The question for BN (P6_3/mmc) is at which biaxial strain in the (0001) plane its minimum direct gap reaches 4.822 eV, within 0.010 eV. We are answering it with G0W0@PBE calculations in ABINIT. All geometries come from an earlier relaxation with rev-vdW-DF2. We can carry out the calculations at -0.75, 0, +0.75 and +1.5 %, and at no other settings.

First up is the run at 0 %, which gives 4.908 eV. Too high so far. To see which way the value moves, we ran a second point at +1.5 % and got 4.744 eV. The linear estimate from the two most recent runs is about +0.79 %, so we went to the nearest available setting, +0.75 %. That gives 4.822 eV. This is close enough to the target of 4.822 eV, and we stop after three runs.